The question is at which volume per atom the pressure of Ge (diamond) reaches -0.5 GPa, within 0.2 GPa. We answer it with RPBE+D4 calculations in VASP. We can only run the calculation at a fixed set of settings, namely 21.281, 21.734, 22.186, 22.639 and 23.092 Å³.

Our first setting is 22.639 Å³, and it gives 0.3 GPa.

The value so far is too high. We know that a smaller volume means a higher pressure, so the next setting should lie on the side that corrects this. That points to 23.092 Å³, which gives -0.9 GPa.

Between 22.639 Å³ and 23.092 Å³ there is no other setting to try, and the target of -0.5 GPa lies between their results. Neither is within the tolerance. The best we have is 23.092 Å³, with -0.9 GPa. A straight-line interpolation suggests the target would sit near 22.94 Å³.